## Density of Zr2Te3Se (P3m1) as a function of strain along [1-100] under uniaxial stress

We search for the strain along [1-100] under uniaxial stress that brings the density of Zr2Te3Se (P3m1) to 5.94 g/cm³. The tolerance is 0.01 g/cm³. All runs use rVV10 in the unnamed plane-wave code. We can run at -2.4, -1.2, 0, +1.2 and +2.4 %. No other settings are possible.

First run: at 0 %, the value is 5.88 g/cm³.

The value so far is too low. We know that stretching a crystal usually lowers its density. This points to -1.2 % as the next setting. It gives 5.91 g/cm³.

A straight line through the two latest points suggests -2.4 %. Running at -2.4 %, as close as the settings allow, gives 5.94 g/cm³.

The result lies within the tolerance. No further runs are needed.